At which share of Ga replaced by In does the lattice parameter a of Ga2O3 (R-3c) reach 5.4574 Å, to within 0.0300 Å? Calculations with PBE in the unnamed code are used to find out. Only the settings 0, 25, 50, 75 and 100 % are available for calculation.

Starting at 25 %, we obtain 5.1894 Å. That is too low, and one run does not show which way to go, so a second run is made at 75 %. It gives 5.4485 Å. This is within the tolerance of the target, and the search is complete.